This section identifies which of 12 crystals with the wurtzite structure reaches an elastic constant C13 of 27.6 GPa to within 0.9 GPa. Each candidate is calculated in turn with r2SCAN in GPAW. The following table lists the formation energy of the candidates, taken from earlier calculations.

```
candidate,formation energy (eV/atom)
BP,-0.47
AlP,-0.75
AlAs,-0.63
InSb,-0.24
ZnSe,-0.85
GaAs,-0.45
SiGe,0.04
AlSb,-0.27
CdTe,-0.56
CdS,-0.82
MgSe,-1.47
CdSe,-0.76
```

For crystals with the wurtzite structure, earlier results indicate that the elastic constant C13 is mostly lower where the formation energy is higher. This trend guides the search. The calculation begins with AlP and yields 44.0 GPa. To lower the result, we select SiGe, with a higher formation energy of 0.04 eV/atom. Its value is 27.8 GPa. With a result matching 27.6 GPa, this crystal is the one sought, identified after two runs.